**Matching a desired minimum direct gap within a set of crystals that contain germanium**

We wish to identify which of 9 crystals that contain germanium comes within 0.200 eV of a minimum direct gap of 4.081 eV. Each candidate is calculated separately in VASP 6.6.1 with rSCAN. The geometry of each crystal was fixed in advance by a relaxation with r2SCAN.

The table below gives the mean atomic mass of each candidate, which is known in advance.

| candidate | mean atomic mass (u) |
|---|---|
| In4GeO8 (C2/m) | 51 |
| InGe2SbTe5 (Cm) | 113 |
| GeO2 (P4_12_12) | 35 |
| Si4GeC5 (Imm2) | 25 |
| ZrSi2GeO8 (Cm) | 29 |
| Si3Ge (R3m) | 39 |
| ZrHf2GeO8 (Cm) | 54 |
| ZnCu2GeSe2S2 (Pmn2_1) | 61 |
| ZrTiGe2O6 (Fm-3m) | 38 |

Among crystals that contain germanium, a higher mean atomic mass has mostly gone together with a smaller minimum direct gap in earlier results. This helps us decide which candidate to try next.

For the first run we choose ZnCu2GeSe2S2, and obtain 0.625 eV. Since the value is too low, the next candidate should have a lower mean atomic mass. We take ZrSi2GeO8 (29 u) and find 4.814 eV. Assuming a straight line through the two most recent points, the target should correspond to a mean atomic mass of about 35 u. We therefore calculate GeO2, whose mean atomic mass of 35 u is closest, and obtain 4.116 eV. Since the value lies within the tolerance, this is the crystal we set out to find. In total the search required three runs.